Calculations with PET-OMat-S in UPET were used to determine at which biaxial strain in the (001) plane the density of NiPdSiGe (Pm) comes to 7.567 g/cm³, within 0.020 g/cm³. Runs are available at 0, +1.5, +3 and +4.5 % and at no other settings, which means the setting in question can only be one of these.

The search begins at 0 %, where the result is 7.706 g/cm³. It is known that stretching a crystal usually lowers its density. With the current value too high, this pointed the search toward +3 %, and the run there gave 7.509 g/cm³. A linear estimate from the last two results places the target near +2.1 %. The closest setting available is +1.5 %, where the value is 7.606 g/cm³. Here the search stops short of success: the target 7.567 g/cm³ lies between the results for +1.5 % and +3 %, with no setting in between, and neither result is within the tolerance. The closer one is +1.5 %, at 7.606 g/cm³, and linear interpolation suggests about +2.1 %.